The task in this entry is to find, among 11 crystals that contain ruthenium, one whose mean nearest-neighbour distance is 2.54 Å within 0.02 Å. Each candidate is calculated separately with LDA in SIESTA.

The table below gives the known mean atomic mass of all candidates.

```
candidate  structure  mean atomic mass (u)
NiIrRu2         P2/m                   113
MgRuAs2          R3m                    69
AgPtRu2         P3m1                   126
TiNbRu2       P4/mmm                    86
NiRu            R-3m                    80
RuSi       CsCl type                    65
RuAs2           Pnnm                    84
Ba2TaRuO6      Fm-3m                    65
Ta2RuW       Heusler                   162
NbRuO4          Cmmm                    43
NiAgRu2       P4/mmm                    92
```

The choice is guided by a trend seen earlier for crystals that contain ruthenium. Where the mean atomic mass is higher, the mean nearest-neighbour distance is mostly larger as well. MgRuAs2 comes first and gives 2.40 Å. That is too low, so I turn to a crystal with a higher mean atomic mass: NiAgRu2, whose mean atomic mass is 92 u. It gives 2.57 Å. On a straight line through the last two results the target lies at a mean atomic mass of about 88 u, so I go to TiNbRu2, which comes nearest among the rest at 86 u. It yields 2.64 Å. The result for TiNbRu2 moved away from the target, against the rule of thumb, so mean atomic mass is not all that counts. I continue the search. Since the result lies above the target, I choose a candidate with a lower mean atomic mass. It is NiRu (80 u), and the result is 2.54 Å. With this result the crystal matches the target, and I stop.